Screening of films that contain germanium for a target ionisation energy

The search covers 10 films that contain germanium, with the aim of finding an ionisation energy of 7.086 eV (tolerance 0.100 eV). Candidates were calculated one after another with r2SCAN in VASP. For each candidate, the band gap is available from earlier calculations and is given in the following table.

| candidate | crystal structure | film | band gap (eV) |
|---|---|---|---|
| Li2GeO3(100) | Cmc2_1 | 14.5 Å | 4.48 |
| ZnGeN2(11-20) | R3m | 6.4 Å | 0.96 |
| GeSb2Te2Se2(10-11) | R-3m | 10.6 Å | 0.21 |
| HfGeN2O(010) | Cc | 12.3 Å | 2.34 |
| GePb3C2(11-20) | P3m1 | 5.9 Å | 0.48 |
| Si3Ge(11-20) | R3m | 3.9 Å, H-capped | 2.40 |
| GeO2(100) | rutile | 8.9 Å | 2.91 |
| VGe2Sb(11-20) | R3m | 3.6 Å | 0.40 |
| MgGeSb2(11-20) | P3m1 | 8.9 Å | 0.17 |
| TiGeO4(001) | P2_1/c | 9.8 Å | 2.41 |

Among films that contain germanium, a larger band gap has mostly gone with a higher ionisation energy in earlier results, and the selection was made accordingly.

1. The first candidate is MgGeSb2(11-20), with an ionisation energy of 4.917 eV.
2. Since the value falls short of the target, Si3Ge(11-20) was taken next because of its larger band gap of 2.40 eV. The result is 5.205 eV.
3. To raise the result, a candidate with a larger band gap was selected: GeO2(100), with 2.91 eV. It gives 8.864 eV.
4. A straight line through the last two results puts the target at a band gap of about 2.66 eV. Of the remaining candidates, TiGeO4(001) (2.41 eV) comes nearest and gives 7.112 eV.

With this result within the tolerance, the search is complete. It required four runs.